Which of 16 crystals of space group P-43m has an elastic constant C12 of 96.57 GPa, within 5.00 GPa? The candidates are calculated one by one with LDA in VASP 6.6.1. For each candidate, the formation energy has been obtained in earlier calculations. These values are as follows.

```
candidate,formation energy (eV/atom)
In4As3P,-0.20
Na2Ca3Te4,-1.18
Nb4GeC3,0.20
Ga4PN3,-0.49
Cd4Te3Se,-0.39
Si3SnC4,0.08
Mg4Te3Se,-0.93
Ta4GeC3,0.18
Ge5C3,0.63
Zn4Te3Se,-0.44
In4Sb3P,-0.09
In4PN3,-0.07
InB3N4,-0.54
Na2Cd3Te4,-0.49
Na2Mg3Te4,-0.80
Na2Zn3Te4,-0.40
```

Earlier results for crystals of space group P-43m show that those with a higher formation energy mostly have a higher elastic constant C12. This guides the choice of candidates.

Starting with Zn4Te3Se, the calculation gives an elastic constant C12 of 46.89 GPa. This is too low, so a crystal with a higher formation energy is taken next: In4PN3, whose formation energy is -0.07 eV/atom. It gives 100.06 GPa. The search is complete, since this crystal meets the target, 96.57 GPa.